**Finding the share of Ge replaced by Si at which Ge (diamond) has the required Poisson's ratio**

This section looks for the share of Ge replaced by Si at which the Poisson's ratio of Ge (diamond) is 0.2189, within 0.0002. All runs use PBEsol in GPAW 26.7.0. The accessible settings are limited to 0, 37.5, 50, 87.5 and 100 %, and no intermediate values can be run.

Starting at 37.5 %, the result is 0.2194. This is too high, and one run does not show which way to go, so a second run is made at 50 %. It gives 0.2196.

The last two runs, joined by a straight line, put the target near 6 %. 0 % is the closest available setting and gives 0.2189. This is within the tolerance of the target, and the search ends.